Which of 17 crystals that contain lithium has a band gap of 1.0 eV, within 0.2 eV? We calculate the band gap one candidate at a time with HSEsol in VASP. All structures had previously been relaxed with PBEsol, a different method from the one used for the properties. Each candidate's mean atomic mass, already known, appears in the table below.

```
candidate   structure  mean atomic mass (u)
LiCl        rock salt                    21
LiZnPTe4          I-4                    88
LiCuS2           Pnnm                    34
NaLiTaNbO6         R3                    40
LiNbBi2O6          Pm                    61
NaLi2Sb       Heusler                    40
LiCrS2           C2/m                    31
Li2TaNbO6          R3                    38
Li2VSe2         P-4m2                    45
LiTaO3            R3c                    47
CaLi2GeO4       I-42m                    24
Li3ICl2        I4/mmm                    36
Li6H5F           C2/m                     5
LiAuTe       P6_3/mmc                   111
Li4VInO6           Cm                    24
LiCoO2           R-3m                    24
Li3BiO4        Pmn2_1                    37
```

Earlier results for crystals that contain lithium show that those with a higher mean atomic mass mostly have a smaller band gap, and this guided the choice of candidates.

Starting with Li3ICl2, the calculated band gap is 5.5 eV.

Since the result lies above the target, we turn to a crystal with a higher mean atomic mass, namely LiZnPTe4 (88 u), which yields 1.0 eV.

This is the crystal that was sought, and the search ends here.